## The mean nearest-neighbour distance of crystals of two elements and the choice of a crystal

The question is which of 11 crystals of two elements has a mean nearest-neighbour distance of 2.727 Å, within 0.010 Å. The mean nearest-neighbour distance is calculated with EAM in LAMMPS, one candidate at a time. The mean atomic mass of each candidate is already known and is listed below.

```
candidate  structure  mean atomic mass (u)
AgPt         WC type                 151.5
Au4Mo           C2/m                 176.8
CoCu3         P4/mmm                  62.4
Al2Cu          P-3m1                  39.2
Al4Cu           Immm                  34.3
NiCu            C2/m                  61.1
AuPt7          Fm-3m                 195.3
CoW3           Fm-3m                 152.6
W4Mo3           Fmm2                 146.2
Ta5Ag3          C2/m                 153.5
TiTa3           Cmmm                 147.7
```

In crystals of two elements, as earlier results show, the mean nearest-neighbour distance mostly rises with the mean atomic mass, being larger where the mean atomic mass is higher, and the choice follows this.

Starting with Al2Cu, the result is 2.569 Å.

This result is too low, so a crystal with a higher mean atomic mass is taken next: TiTa3, with a mean atomic mass of 147.7 u. It gives 2.844 Å.

Since the result lies above the target, the next candidate should have a lower mean atomic mass. The choice is CoCu3 (62.4 u), giving 2.531 Å.

The result is too low, which points to a higher mean atomic mass. The next candidate is therefore W4Mo3, with a mean atomic mass of 146.2 u, and it gives 2.736 Å.

The result meets the target of 2.727 Å within the tolerance, so this is the crystal sought.